**Searching single layers for a chosen electron affinity**

Which of 12 single layers has an electron affinity of 5.2 eV, within 0.1 eV? We calculated the electron affinity one candidate at a time with r2SCAN in GPAW 26.7.0. All structures were relaxed with LDA before these calculations.

Earlier calculations give the band gap of each candidate, listed below.

| candidate | band gap (eV) |
|---|---|
| Sn2Se3S | 1.1 |
| PbO | 2.8 |
| SnBi2Te4 | 0.9 |
| Zr2Se3S | 0.7 |
| HfSnS4 | 0.7 |
| TiSnS4 | 0.2 |
| SnSb2Te4 | 0.7 |
| ZrSnS4 | 0.6 |
| WMoS4 | 2.0 |
| ZnCd3I8 | 2.8 |
| CoSBr | 0.2 |
| GeSnSe4 | 0.5 |

For single layers, earlier results show a smaller electron affinity mostly where the band gap is larger, so this trend guides the search.

Starting with PbO, we obtain 2.2 eV.

Since the result is too low, we chose ZrSnS4, whose band gap is smaller at 0.6 eV, and obtained 6.2 eV.

A linear estimate from the last two results points to a band gap of about 1.1 eV. Among those left, Sn2Se3S (1.1 eV) is closest, with a result of 5.2 eV.

This lies within the tolerance around the target of 5.2 eV, so this crystal is the one sought, found after three runs.